At what pressure does the change in volume per atom of Zn2CdHg3O6 (P3m1) reach -5.4 %, to within 0.4 %? In this example we answer that question with r2SCAN calculations in VASP. Each calculation has to use one of the settings listed here: 3, 6, 9 and 12 GPa.

A first run at 12 GPa returns -10.1 %.

As the first run was made at an end of the range and fell short, there is just one direction left to explore. Trying 6 GPa gives -5.6 %.

That falls within the tolerance, and the search is complete.